### RbPbI2Br (Pmmm): lattice parameter a controlled by pressure

We sought the pressure at which the lattice parameter a of RbPbI2Br (Pmmm) reaches 4.1100 Å within 0.0300 Å, using PBEsol calculations in GPAW. Calculations are available only at the following settings: 0, 1.5, 3 and 6 GPa.

We began at 0 GPa, which yields 4.4940 Å. It is known that pressure usually shortens the lattice parameters. As the value so far was too high, the search moved to 3 GPa, where the result was 4.1272 Å. With the target of 4.1100 Å reproduced within the tolerance, the search is complete.